### NiPd2RuGe2 (P-6m2): finding the pressure that gives the wanted density

Here we look for a pressure that brings the density of NiPd2RuGe2 (P-6m2) to 10.627 g/cm³. The tolerance is 0.020 g/cm³. The runs use PBEsol in GPAW. Only a fixed set of settings can be run: 0, 2.5, 5 and 7.5 GPa.

We start at 5 GPa. The result is 10.740 g/cm³. The last value was too high. Since pressure raises the density, the right move is toward 2.5 GPa. The result there is 10.619 g/cm³.

This is close enough to the target of 10.627 g/cm³, and we stop after two runs. For exactly 10.627 g/cm³, we would need about 2.67 GPa, by interpolation between the runs.